### Selection of crystals of space group I-4 by Young's modulus

Starting from 12 crystals of space group I-4, candidates were calculated one by one with PET-OMAD-S in UPET 0.3.1 to find one with a Young's modulus of 58.34 GPa, within 4.00 GPa. Before the search, the volume per atom of each candidate was already known from earlier calculations:

<table>
<tr><th>candidate</th><th>volume per atom (Å³)</th></tr>
<tr><td>HfHg2Se4</td><td>28.00</td></tr>
<tr><td>HfSnS4</td><td>28.00</td></tr>
<tr><td>SiGeO4</td><td>15.47</td></tr>
<tr><td>HfSnTe4</td><td>35.75</td></tr>
<tr><td>HfSnSe4</td><td>30.53</td></tr>
<tr><td>ZrCuAgHgS4</td><td>22.06</td></tr>
<tr><td>AlGaAg2Se4</td><td>24.18</td></tr>
<tr><td>TiSnS4</td><td>25.68</td></tr>
<tr><td>NaLiAsPN4</td><td>11.03</td></tr>
<tr><td>ZnIn2Se4</td><td>26.45</td></tr>
<tr><td>TaWSi2C4</td><td>11.84</td></tr>
<tr><td>InTlTeS4</td><td>26.02</td></tr>
</table>

For crystals of space group I-4, earlier results indicated that the Young's modulus is mostly lower where the volume per atom is larger. This was used to pick candidates.

First, HfSnS4 was calculated, giving 18.31 GPa. This was too low, so a crystal with a smaller volume per atom came next: ZrCuAgHgS4, with a volume per atom of 22.06 Å³. It gave 38.53 GPa. A straight line through the last two results put the target at a volume per atom of about 16.24 Å³. Of the crystals left, SiGeO4 came nearest (15.47 Å³), and it gave 60.93 GPa. This crystal met the target of 58.34 GPa and was therefore the one sought.